### Which thickness of a film with (001) faces gives MgH2 (rutile) the wanted band gap

Using VASP 6.6.1 with PBE, we vary the thickness of a film with (001) faces for MgH2 (rutile) until its band gap comes to 3.571 eV, within 0.009 eV. Only the settings 6, 9, 12 and 15 Å can be computed, and the search is restricted to them.

We start at 12 Å and obtain 3.393 eV.

Too low, but a single run does not tell us the direction. At 9 Å the result is 3.414 eV.

The change was in the right direction but too small. The next run, at 6 Å, yields 3.571 eV.

That meets the target of 3.571 eV within the tolerance. The search ends after three runs.

Table of runs to date, in the order performed:

```
thickness (Å)  band gap (eV)
12                     3.393
9                      3.414
6                      3.571
```